Dependence of the volume per atom of GaCuS2 (I-42d) on share of S replaced by Te

This section finds, by HSE12s calculations in the unnamed code, the share of S replaced by Te at which the volume per atom of GaCuS2 (I-42d) comes within 0.4 Å³ of 19.2 Å³. Calculations are available only at 0, 25, 50, 75 and 100 %.

An initial calculation at 50 % gives 23.1 Å³. This is too high. The direction of the dependence is not yet known, so a second run is made at 0 %. It gives 19.0 Å³. The deviation from the target 19.2 Å³ is within the tolerance, so the search stops here.